Searching crystals that contain tin for a target Debye temperature

Which of 10 crystals that contain tin reaches a Debye temperature of 128.28 K, within 10.00 K? We answer by computing candidates in turn with MACE-MPA-0 in MACE 0.3.16.

Earlier calculations give the mean nearest-neighbour distance of each candidate, as listed below.

```
candidate  structure  mean nearest-neighbour distance (Å)
Na2SnBi5      I4/mmm                                 3.48
NiCuAgSn      Pmn2_1                                 2.68
Hf4SnO10        C2/m                                 2.19
SiGe4Sn         P2_1                                 2.47
Sr2RuSnO6      Fm-3m                                 2.18
CoAg2Sn         Pmm2                                 2.81
Si11Sn          P3m1                                 2.40
SiGe2SnO8         P1                                 1.73
In3AuSn           Cm                                 3.08
CaSnO3           R-3                                 2.13
```

Among crystals that contain tin, those with a larger mean nearest-neighbour distance mostly have a lower Debye temperature, according to earlier results. The search uses this trend. Our first candidate, Sr2RuSnO6, yields 473.74 K. This exceeds the target. The next candidate has a larger mean nearest-neighbour distance. We choose Na2SnBi5, with 3.48 Å, which yields 131.88 K. The target, 128.28 K, is thus met by this crystal. In total the search took two runs.